The question now is at which biaxial strain in the (100) plane the volume per atom of BaTiO3 (P4mm) reaches 13.08 Å³, to within 0.03 Å³. I answer it with PBE calculations in SIESTA. My calculations are limited to the following settings: -1.5, -0.75, 0, +0.75 and +1.5 %.

Starting at 0 %, I find 13.33 Å³. I have a value that is too high. Because stretching a crystal usually gives it more volume, the next setting to try is -1.5 %, and it yields 13.07 Å³.

That is within the tolerance, so I stop here. Interpolating between the runs, I would expect exactly 13.08 Å³ at about -1.442 %.